The task is to find the shear strain between [110] and [001] at which SiC (zinc blende) has a mean nearest-neighbour distance of 1.874 Å, to within 0.001 Å. Calculations with r2SCAN, performed in the unnamed plane-wave code, provide the answer. Runs are available at 0, +0.75, +1.5 and +2.25 % and at no other settings.

A first calculation is made at +0.75 %. The result is 1.882 Å. This is too high. Since a single run does not show in which direction to proceed, a second run is made at 0 %. It gives 1.886 Å. According to a straight line through the last two points, the target lies at roughly +2.25 %. At +2.25 %, the nearest available setting, the value is 1.874 Å. Since this is within the tolerance, the search is complete.